### Finding a crystal with a given electron affinity among films with (10-10) faces

Here we search for an electron affinity of 3.66 eV, within 0.06 eV, among 11 films with (10-10) faces. Candidates are calculated one at a time with HSE06@PBE in GPAW. The crystal structures had been relaxed with r2SCAN before these calculations.

The following table shows the band gap for all candidates, known from earlier calculations.

| candidate | crystal structure | film | band gap (eV) |
|---|---|---|---|
| ZnS(10-10) | wurtzite | 13.1 Å | 3.421 |
| MgTe(10-10) | wurtzite | 4.0 Å | 3.672 |
| KAlMo2O8(10-10) | P-3m1 | 4.9 Å | 2.011 |
| CdSe(10-10) | wurtzite | 3.7 Å | 2.525 |
| AlAs(10-10) | wurtzite | 10.5 Å | 2.281 |
| MgS(10-10) | wurtzite | 10.5 Å | 4.287 |
| AlP(10-10) | wurtzite | 10.0 Å | 2.633 |
| HfSiO4(10-10) | P6_3mc | 5.1 Å | 6.340 |
| GaAs(10-10) | wurtzite | 6.9 Å | 1.767 |
| Al2GaB3N6(10-10) | P31m | 8.6 Å | 3.909 |
| CdS(10-10) | wurtzite | 7.1 Å | 2.486 |

For films with (10-10) faces, a larger band gap mostly goes with a smaller electron affinity, according to earlier results. This helps us decide which candidate to try.

Starting with AlP(10-10), we get an electron affinity of 3.52 eV. The result is below the target. We therefore pick a crystal with a smaller band gap, CdS(10-10) (2.486 eV), and get 4.12 eV. The result is above the target. We therefore pick a crystal with a larger band gap, CdSe(10-10) (2.525 eV), and get 3.65 eV. That is close enough: CdSe(10-10) gives 3.65 eV. The search is finished after three runs.